We seek the thickness of a film with (11-20) faces at which AlGaPN (P3m1) has a minimum direct gap of 2.48 eV, within 0.09 eV. The calculations use PBEsol in Quantum ESPRESSO 7.5. Only the following settings can be computed: 3.5, 5.2, 7 and 8.7 Å.

First run: at 8.7 Å, the value is 0.70 eV. An extreme setting was tried first. The value there is too low. Only one direction is left open. Setting 7 Å is run next. It yields 1.21 eV. The direction was right, the step too short. We go on to 5.2 Å. The value is 1.35 eV. This moved toward the target but did not reach it. The next setting is 3.5 Å, beyond the last. It yields 2.43 eV. This is close enough. The search is complete after four runs.